The question is at which biaxial strain in the (001) plane the volume per atom of TaCu3S4 (P-43m) reaches 20.34 Å³, within 0.06 Å³. Calculations with vdW-DF-cx in SIESTA answer it. Calculations can be performed at -1.6, -0.8, 0, +0.8 and +1.6 % and at no other setting.

Run 1: 0 %. Result: 20.47 Å³.

Status: the value is too high. Known relation: stretching a crystal usually gives it more volume. Next setting: −0.8 %. Result: 20.19 Å³.

The settings −0.8 % and 0 % are neighbours in the range. The target of 20.34 Å³ lies between their results. Neither result is within the tolerance. The closer one is 0 %, with 20.47 Å³. A straight line between the two results reaches the target at about −0.37 %.